# Determination of the pressure that yields a prescribed density in Cu (fcc)

A sequence of runs with PBEsol in Quantum ESPRESSO is carried out to identify the pressure at which the density of Cu (fcc) equals 10.09 g/cm³ within 0.04 g/cm³. The settings considered here are restricted to 0, 4, 8 and 16 GPa.

At 8 GPa, a value of 9.75 g/cm³ is obtained.

It is known that pressure raises the density. With the current value too low, the calculation was therefore repeated at 16 GPa, which yielded 10.10 g/cm³.

This lies within the tolerance, and the search was concluded after two runs.